I want the biaxial strain in the (110) plane that brings the density of GaAl3N4 (P-4m2) to 4.06 g/cm³, within 0.01 g/cm³, and I find it through PBEsol calculations in VASP 6.6.1. Calculations can be run at -3.6, -2.4, -1.2 and 0 %, but not at values in between or beyond these.

Starting at −3.6 %, I get 4.16 g/cm³. The value so far is too high. Since stretching a crystal usually lowers its density, I moved to −2.4 %, which gave 4.11 g/cm³.

The straight line through the last two results crosses the target at about −1.2 %. At the nearest setting, −1.2 %, I get 4.06 g/cm³. This meets the target: −1.2 % gives 4.06 g/cm³. I needed three runs.